This search asks which of 13 crystals of four elements has a minimum direct gap of 3.406 eV, within 0.100 eV. We calculate the minimum direct gap with PBEsol in GPAW, one candidate at a time.

Earlier calculations give the formation energy of each candidate, listed below.

```
candidate      structure  formation energy (eV/atom)
Na3As2PBr2          Fmm2                      -0.616
TaNb2AsO10            Pm                      -2.264
Hf2SiSnO8          I-4m2                      -2.776
RbMg4As2P         P4/mmm                      -0.635
CsRbGe2Br6            Pm                      -1.218
MgPbTeSe             R3m                      -0.707
Y2TaNbO8              C2                      -3.305
WSn3Pb3O12            R3                      -1.580
Mg3Zn2Hg3Se8        Cmm2                      -0.694
GaCuSeS       I2_12_12_1                      -0.533
Cs4HfPbCl12         R-3m                      -1.768
Ca2ZrHfO6          Fm-3m                      -3.225
TlPbI2Br          P2_1/m                      -0.765
```

Earlier results for crystals of four elements show that those with a higher formation energy mostly have a smaller minimum direct gap. This guides the choice among the candidates. MgPbTeSe comes first and gives a minimum direct gap of 0.870 eV. Too low, so we choose Ca2ZrHfO6, whose formation energy is lower at -3.225 eV/atom. Its result is 3.437 eV. With this result inside the tolerance, the search is complete.